At which biaxial strain in the (001) plane does the mean nearest-neighbour distance of BaAsF (Cmcm) come to 2.5936 Å, within 0.0020 Å? Runs with rev-vdW-DF2 in CP2K were made to find out. No runs were possible between or beyond the listed settings, which were -2, -1, 0, +1 and +2 %.

The search began at 0 %, which gave 2.6202 Å.

The result up to this point was too high, and stretching a crystal usually moves its atoms apart. The search therefore went on with -2 %, which gave 2.5934 Å.

That met the target of 2.5936 Å within the tolerance, so the search stopped.

Interpolating between the runs gave about -1.99 % for exactly 2.5936 Å.